I want to find the biaxial strain in the (001) plane at which Sc3AlN4 (I4/mmm) has a density of 4.220 g/cm³, within 0.006 g/cm³. For this I use MACE-MPA-0 in MACE 0.3.16. My calculations are limited to the following settings: -1, -0.5, 0, +0.5 and +1 %.

The first run, at 0 %, gives 4.195 g/cm³. The value so far is too low. Since stretching a crystal usually lowers its density, I move to -1 %, which gives 4.251 g/cm³. The linear estimate from the last two runs is about -0.45 %. The nearest setting I can use is -0.5 %, and there I obtain 4.223 g/cm³. This is close enough to the target of 4.220 g/cm³, and the search ends after three runs.